Which of 11 crystals that contain nitrogen has a shear modulus of 33 GPa, within 5 GPa? We calculate the shear modulus for one candidate at a time with PET-MAD-S 1.6 in UPET 0.3.1.

Each candidate's formation energy has been calculated before, and the values are gathered here.

```
candidate          formation energy (eV/atom)
GaInN2 (P3m1)                         -0.3203
La4H3N3 (P2/m)                        -1.2161
RbN3 (P4/mmm)                         -0.2153
YScAlN3 (C2/c)                        -1.6864
Zr2HfN3 (I4/mmm)                      -1.9618
Al3SbPN (P3m1)                        -0.3820
Mg2CdC3N6 (C2/m)                      -0.5642
Hf3Mo3CN5 (P2/m)                      -1.0014
ScGa2N3 (Cm)                          -1.0378
ZrHfRu2N4 (P2/m)                      -0.9096
Sc2Al3InN6 (Amm2)                     -1.3162
```

Looking at earlier results for crystals that contain nitrogen, a higher formation energy usually comes with a lower shear modulus. The search makes use of this.

We begin with Hf3Mo3CN5, whose shear modulus comes out as 84 GPa.

With the result above the target, we try Al3SbPN, whose formation energy of -0.3820 eV/atom is higher. Its result is 27 GPa.

From a linear estimate based on the last two results, the target lies at a formation energy of about -0.4472 eV/atom. Among those left, Mg2CdC3N6 is nearest (-0.5642 eV/atom) and gives 38 GPa.

This crystal fits the target of 33 GPa, which ends the search.